# Screening films with (001) faces that contain oxygen by electron affinity

This search goes through 11 films with (001) faces that contain oxygen for an electron affinity of 3.44 eV, within 0.07 eV. PBE calculations in VASP 6.6.1 treat one candidate at a time.

Each candidate's mean nearest-neighbour distance is already known from earlier calculations, as listed below.

```
candidate,crystal structure,film,mean nearest-neighbour distance (Å)
TeO2(001),P2_12_12_1,17.6 Å,1.89
ScNbO4(001),I4_1/a,5.3 Å,1.92
LaNbO4(001),I4_1/a,11.7 Å,1.96
CrO2(001),P4_2/mnm,4.4 Å,1.69
ZrSiO4(001),I4_1/a,5.3 Å,1.74
BaAgO2(001),Cmcm,8.7 Å,2.20
MgZnO2(001),I4_1/amd,4.3 Å,2.13
SiO2(001),P4_12_12,8.8 Å,1.60
Ga2Ge2O7(001),C2/c,9.3 Å,1.78
ZrO2(001),I4_1/amd,8.1 Å,2.08
MgTa2O6(001),P4_2/mnm,18.5 Å,1.95
```

The choice is guided by earlier results for films with (001) faces that contain oxygen: where the mean nearest-neighbour distance is larger, the electron affinity is mostly smaller. TeO2(001) comes first. Its electron affinity is 3.95 eV. Too high. Next comes LaNbO4(001), with a larger mean nearest-neighbour distance of 1.96 Å. Result: 3.01 eV. A linear estimate from the last two results gives a mean nearest-neighbour distance of about 1.93 Å. The closest remaining candidate is ScNbO4(001), with 1.92 Å. It gives 3.39 eV. This is the crystal that was looked for, so the search ends.